Among 13 films that contain oxygen, we looked for an electron affinity of 1.0 eV to within 0.1 eV, calculating one candidate at a time with HSE06@PBE in GPAW 26.7.0. We did not relax the structures again. They had been relaxed earlier with PBE.

The band gap of each candidate was already known from earlier calculations and is listed below.

| candidate | crystal structure | film | band gap (eV) |
|---|---|---|---|
| Zn4CdO5(10-10) | – | 14 Å, Cd at the surface | 2.02 |
| YBiO3(11-20) | P3m1 | 3.8 Å | 4.68 |
| AlAuO2(10-10) | P6_3/mmc | 12.7 Å | 1.16 |
| ZrO2(010) | P2_1/c | 7.9 Å | 3.58 |
| Li2SO4(100) | P2_1/c | 8.1 Å | 7.54 |
| AlPO4(001) | P2_1 | 4.5 Å | 7.36 |
| AlBiO3(11-20) | R3c | 5.4 Å | 3.71 |
| TeO2(010) | P2_12_12_1 | 7.7 Å | 4.34 |
| AlGaO3(11-20) | R3c | 4.9 Å | 3.52 |
| HfGeO4(010) | Cmmm | 6.7 Å | 3.67 |
| Ge2N2O(110) | Imm2 | 8.8 Å | 2.90 |
| LiNO2(100) | Imm2 | 9.9 Å | 4.55 |
| NaNbO3(10-11) | – | 9 Å, O at the surface | 5.74 |

The choice followed earlier results for films that contain oxygen, in which a larger band gap was mostly accompanied by a smaller electron affinity. A first calculation for Zn4CdO5(10-10) gave 4.4 eV. The value was above the target. We moved to a larger band gap and took NaNbO3(10-11) (5.74 eV), which gave 1.9 eV. The last two results, on a straight line, pointed to a band gap of about 7.08 eV. Among those left, AlPO4(001) (7.36 eV) was nearest. Its result was 2.3 eV. The result for AlPO4(001) moved away from the target, against the rule of thumb, so the band gap was not all that counted. The search went on. Since the result was too high, we chose Li2SO4(100), with a larger band gap (7.54 eV). Its result was 1.0 eV. That matched the target of 1.0 eV, and no further crystals were checked.